Searching among crystals of space group C2/m for a given formation energy

Worked exercise: from a list of 10 crystals of space group C2/m, identify one with a formation energy of -0.7362 eV/atom, give or take 0.0800 eV/atom. The calculations use PBEsol in GPAW and are done one by one.

We start from the following table, which gives the known mean atomic mass of each candidate.

```
candidate      mean atomic mass (u)
W5Mo2                           159
InBiOF5                          54
MoSiGe                           66
CoGe                             66
MnZn13                           65
SiGe3                            61
Al3Ni2Rh                         50
Co2CuRu                          71
Co3NiIr2                        103
Na4Cr2NiPdF14                    29
```

For crystals of space group C2/m, earlier results indicate that the formation energy is mostly higher where the mean atomic mass is higher. We let this steer the search. The first candidate is Co2CuRu, whose formation energy comes out at 0.2441 eV/atom. Since the value is too high, we choose Al3Ni2Rh, with a lower mean atomic mass of 50 u, and obtain -0.7704 eV/atom. The answer is Al3Ni2Rh, which gives -0.7704 eV/atom. This took two runs.